This search looks among 11 crystals that contain silicon for a mean nearest-neighbour distance of 2.507 Å within 0.040 Å. Candidates are taken one by one, and each is calculated with BLYP in Quantum ESPRESSO. The following table lists the candidates together with their known mean atomic mass.

| candidate | structure | mean atomic mass (u) |
|---|---|---|
| SiC3 | P-4m2 | 16 |
| SiO2 | P6_322 | 20 |
| HfSiO4 | Cmmm | 45 |
| TiIrSi2 | P4/mmm | 74 |
| TiPtSi2 | P4/mmm | 75 |
| FeRu2Si | Heusler | 72 |
| ZrSiO4 | Cmmm | 31 |
| SiC | P6_3mc | 20 |
| SiC | zinc blende | 20 |
| LaNbSi2O8 | I-4m2 | 35 |
| LaNbSiGeO8 | I-4m2 | 38 |

Among crystals that contain silicon, a higher mean atomic mass has mostly gone with a larger mean nearest-neighbour distance in earlier results. This guides which candidate to try next. LaNbSi2O8 is the first candidate. Its result is 1.767 Å. The result is too low. Going to a higher mean atomic mass leads us to TiPtSi2 (mean atomic mass 75 u), with a result of 2.729 Å. From a straight line through the two most recent results, the target corresponds to a mean atomic mass of about 66 u. The closest remaining crystal is FeRu2Si (72 u), with a result of 2.600 Å. The value is too high. HfSiO4, whose mean atomic mass is lower at 45 u, comes next and gives 1.879 Å. The outcome of this search is negative. Based on the results in hand and on the rule that steered the choice of candidates, we expected the right crystal to have a mean atomic mass somewhere between 45 u and 72 u. The remaining candidates all lie outside that range, so no further run was set up. Of the crystals computed, FeRu2Si gave the nearest value, 2.600 Å.